A maximum zone-centre phonon frequency without LO shift of 270.31 cm⁻¹, within 20.00 cm⁻¹, is the target for a search among 13 crystals of space group Fm-3m. Each candidate is calculated in turn with SevenNet-l3i5 in SevenNet.

Listed below is the volume per atom of every candidate, as known from earlier calculations.

```
candidate   volume per atom (Å³)
FePb2TeO6                  13.52
Tl3RuF6                    20.34
Mg6FeNiO8                   9.71
Ba2TiMnO6                  12.87
ScTaPb2Se6                 27.46
LiRePb2O6                  12.94
Sr2TiGeO6                  11.82
Ba2TiNbO6                  13.74
YNbCd2O6                   14.74
Ba2VInO6                   13.96
La2TiVS6                   20.65
SnAsO3                     12.74
ThB12                       8.44
```

Among crystals of space group Fm-3m, a larger volume per atom has mostly gone with a lower maximum zone-centre phonon frequency without LO shift in earlier results. The choice of candidate is guided by this.

Calculation of the first candidate, Ba2VInO6, yields 725.15 cm⁻¹. A larger volume per atom is sought because the last value is too high. The candidate ScTaPb2Se6 (27.46 Å³) is taken and gives 282.48 cm⁻¹. This is the crystal that was looked for. The search is concluded after two runs.